Task: find which of 9 crystals that contain phosphorus had an elastic constant C11 of 70.9 GPa, within 4.0 GPa. The elastic constant C11 was calculated with SevenNet-l3i5 in SevenNet 0.13.0, one candidate at a time. The formation energy of each candidate was already known from earlier calculations:

| candidate | structure | formation energy (eV/atom) |
|---|---|---|
| In2SbP | P-4m2 | -0.16 |
| LuPd4P2 | P4_2/mnm | -0.81 |
| Ta2CrWP4 | P3m1 | -0.71 |
| BaPd2AsP | P4mm | -0.82 |
| Ga2In2Sb3P | R3m | -0.15 |
| Ga2AsP | I-42d | -0.39 |
| Al3As2P | I-4m2 | -0.55 |
| AlGa3Sb3P | P3m1 | -0.16 |
| Al5In2P7 | I-4m2 | -0.52 |

Earlier results for crystals that contain phosphorus showed that those with a higher formation energy mostly had a lower elastic constant C11. This guided the choice of candidates.

The first crystal calculated was Al5In2P7, with a result of 133.5 GPa. Result too high. Moved to a higher formation energy with In2SbP (-0.16 eV/atom): 72.2 GPa. That matched the target of 70.9 GPa within the tolerance, and the search among crystals stopped here.